### Search among crystals of space group P-62m that contain silicon for a wanted density

The aim is to identify, among 14 crystals of space group P-62m that contain silicon, one with a density of 6.64 g/cm³ (within 0.30 g/cm³), calculating candidates one after another with PBEsol in VASP.

Already available for all candidates is the mean atomic mass, as listed here.

| candidate | mean atomic mass (u) |
|---|---|
| TiCoSi | 45.0 |
| Au6Si2C | 138.9 |
| Co2Si | 48.7 |
| YAgSi | 75.0 |
| HfReSi | 130.9 |
| Ti3Co3SiGe2 | 54.9 |
| TiNiSi | 44.9 |
| Ni2Si | 48.5 |
| ScCuSi | 45.5 |
| HfTiSi | 84.8 |
| NiPtSi | 94.0 |
| VCoSi | 46.0 |
| ZrRuSi | 73.5 |
| NbCoSi | 60.0 |

Earlier results for crystals of space group P-62m that contain silicon show that those with a higher mean atomic mass mostly have a higher density. This trend guided the choice of candidates.

Calculation starts with Ni2Si, which gives 7.55 g/cm³. Too high. A crystal with a lower mean atomic mass is chosen, TiCoSi (45.0 u), and gives 5.94 g/cm³. Since the value falls short, a candidate with a higher mean atomic mass comes next. That is VCoSi (46.0 u), which gives 6.53 g/cm³. This crystal is therefore the one sought, and the search ends here.